Calculations with SevenNet-l3i5 in SevenNet are used, one candidate at a time, to find which of 13 crystals of three elements reaches a formation energy of -0.6046 eV/atom, allowing 0.0800 eV/atom. Already known for all of them, the mean atomic mass is shown in the following table.

```
candidate	mean atomic mass (u)
NaAlS2 (P3m1)	29
GeSnPb2 (P3m1)	151
Sr2NF (Fd-3m)	52
Co6NiPd (Pmn2_1)	65
Mg3ZnO4 (Pm-3m)	25
TiNbCo4 (F-43m)	63
MnPtSi (half-Heusler)	93
ZnCuS2 (Pmc2_1)	48
Al3Cu3Rh2 (P-6m2)	60
SiCO4 (C2)	17
ZrHfN2 (P4/nmm)	74
TiBrCl (P4/nmm)	54
FePd2Pt (Fmmm)	116
```

Among crystals of three elements, a higher mean atomic mass has generally gone together with a higher formation energy in earlier results, which helps to decide which candidate to try.

The first candidate is Mg3ZnO4, with a calculated formation energy of -2.3545 eV/atom. As the result is too low, the search moves to a higher mean atomic mass and takes MnPtSi (93 u), which comes out at -0.3304 eV/atom. By a linear estimate from the last two results, the target corresponds to a mean atomic mass near 84 u. The closest remaining candidate is ZrHfN2 (74 u), which yields -1.7572 eV/atom. The search ends here without a match. Taken together, the results so far and the rule that guided the search place the mean atomic mass of the wanted crystal between 74 u and 93 u, yet none of the untried candidates falls in that range. The closest value found was that of MnPtSi, at -0.3304 eV/atom.